The question is which share of Ag replaced by Cu brings the lattice parameter a of Ag (fcc) to 4.11 Å, within 0.03 Å. Calculations with r2SCAN in the unnamed code answer it. The available settings are 0, 25, 75 and 100 %. No others can be run.

Starting at 100 % yields 3.58 Å. The first setting lay at the edge of the range. The resulting value was too low. The search could only continue in one direction. It continued with 75 %. The value there is 3.73 Å. A straight line through the last two results points to roughly 12 %. The next run uses 0 %, the nearest setting. It yields 4.10 Å. This is close enough to 4.11 Å. The search is complete.